This search seeks the pressure for which CdCu2SnSe4 (I-42m) has a lattice parameter c of 11.28 Å, with a tolerance of 0.01 Å. Each run is an LDA calculation performed in CP2K. Calculations are available only at the following settings: 0, 1, 2 and 4 GPa.

The search begins at 0 GPa, where the result is 11.33 Å. So far the value is too high. It is known that pressure usually shortens the lattice parameters. The search therefore moves to 2 GPa, and the result is 11.22 Å. According to a linear estimate based on the last two runs, the target should be met at about 0.9 GPa. At 1 GPa, the nearest setting that can be used, the result is 11.28 Å. This value satisfies the tolerance, and the search therefore ends.